**Search over pressure for a set lattice parameter c in Ba2SiO4 (Pnma)**

This brief seeks the pressure that brings the lattice parameter c of Ba2SiO4 (Pnma) to 10.11 Å within 0.01 Å, using PET-OMAD-S in UPET 0.3.1. No settings other than 0, 1.5, 3 and 6 GPa are available for calculation.

The search starts at 0 GPa, which gives 10.19 Å. The value so far is too high. Since pressure usually shortens the lattice parameters, the next setting is 3 GPa, which gives 10.02 Å. From the last two runs, a linear estimate places the target at roughly 1.4 GPa. The run at 1.5 GPa, the nearest setting, yields 10.10 Å. This is within the tolerance, so the search ends.